Calculations with PET-OMAD-S in UPET are used to find the biaxial strain in the (111) plane at which the density of Mg3ZnTe4 (P-43m) equals 4.033 g/cm³ to within 0.010 g/cm³. Within this work, runs are possible at 0, +1.5, +3 and +4.5 % and at no other settings.

First, 0 % is tried, giving 4.215 g/cm³. It is known that stretching a crystal usually lowers its density. With the present value too high, the next run therefore uses +1.5 %, which yields 4.141 g/cm³. Linear estimation from the last two runs gives about +3.7 %. Of the available settings, +3 % lies nearest, and it yields 4.068 g/cm³. Moving on in the same direction, the next run is at +4.5 % and gives 4.000 g/cm³. Neither of the adjacent settings +3 % and +4.5 % meets the tolerance, although the target of 4.033 g/cm³ lies between their results. The closest result belongs to +4.5 %, with 4.000 g/cm³. A linear estimate between the two puts the crossing at roughly +3.8 %.